At which share of Ti replaced by Nb does the volume per atom of TiB2 (P6/mmm) come to 8.839 Å³, to within 0.040 Å³? This question is addressed through PET-OMAD-S calculations carried out in UPET. Runs are possible at 0, 33.3, 66.7 and 100 % and at no other settings.

The initial run was made at 100 % and produced 9.111 Å³. The first run used the setting at one end of the range, and its value came out too high. That leaves only the settings on one side, so 33.3 % is tried next. It gives 8.610 Å³. A linear estimate from the last two results places the target at about 64 %. The run was made at 66.7 %, the closest setting available, and yielded 8.865 Å³. The result is within the tolerance, so no further runs are required.